The aim was to find, among 10 films with (001) faces, one whose ionisation energy is 7.65 eV to within 0.10 eV, calculating candidates one after another with PBE in VASP. The band gap of every candidate is available from earlier calculations and is collected here.

| candidate | crystal structure | film | band gap (eV) |
|---|---|---|---|
| AgP2(001) | P2_1/c | 14.5 Å | 0.3 |
| MgZnO2(001) | I4_1/amd | 8.6 Å | 1.3 |
| LuN(001) | rock salt | 7.1 Å | 0.4 |
| TiO2(001) | C2/m | 19.0 Å | 2.5 |
| Si3Ge(001) | P2/m | 13.5 Å, H-capped | 0.7 |
| ZnSnO3(001) | C2/m | 22.9 Å | 1.6 |
| MgWO4(001) | P2/c | 10.0 Å | 3.6 |
| AgCl(001) | rock salt | 8.4 Å | 1.2 |
| MgTe(001) | – | 12 Å, Te at the surface | 0.7 |
| MgTa2O6(001) | P4_2/mnm | 4.6 Å | 1.6 |

For films with (001) faces, earlier results show a higher ionisation energy mostly where the band gap is larger, so this trend guides the search. The first candidate is MgZnO2(001), whose ionisation energy comes out as 4.58 eV. As this falls short of the target, we moved to TiO2(001), a crystal with a larger band gap (2.5 eV), which gives 6.91 eV. The value is below the target, and the next candidate therefore has a larger band gap. For MgWO4(001), with 3.6 eV, the result is 7.71 eV. This lies within the tolerance around the target of 7.65 eV, so this crystal is the one sought, found after three runs.